## Films that contain oxygen: selection by electron affinity

Which of 8 films that contain oxygen has an electron affinity of 5.13 eV, within 0.08 eV? The electron affinity is calculated for one candidate at a time with RPBE in GPAW. The geometries were taken from an earlier relaxation with PBEsol.

The table below lists the band gap for each candidate, taken from earlier calculations.

| candidate | crystal structure | film | band gap (eV) |
|---|---|---|---|
| LiTaO3(11-20) | R3c | 10.3 Å | 3.36 |
| ZrO2(100) | – | 8 Å, O at the surface | 3.72 |
| HfO2(100) | P4_2/nmc | 10.7 Å | 3.81 |
| Al3GaO6(100) | – | 12 Å, Ga at the surface | 3.83 |
| ZrSO(001) | P2_13 | 5.7 Å | 2.31 |
| TiO2(001) | – | 9 Å, O at the surface | 2.56 |
| Zr3Se2O4(100) | – | 8 Å, Se at the surface | 1.94 |
| AgIO4(100) | I-42m | 7.8 Å | 0.47 |

Among films that contain oxygen, a larger band gap has mostly gone with a smaller electron affinity in earlier results, and the choice is guided by this.

1. Starting with Al3GaO6(100), one obtains 3.15 eV.
2. The result falls short of the target. The next candidate is therefore Zr3Se2O4(100), whose band gap is smaller at 1.94 eV, and it yields 4.36 eV.
3. A linear estimate from the last two results places the target near a band gap of 0.74 eV. The closest remaining candidate is AgIO4(100), at 0.47 eV, which yields 5.91 eV.

Outcome: no match found. The results gathered, taken together with the rule that steered the search, place the band gap of the wanted crystal between 0.47 eV and 1.94 eV. No remaining candidate has a band gap in that interval. Closest result: Zr3Se2O4(100), with 4.36 eV.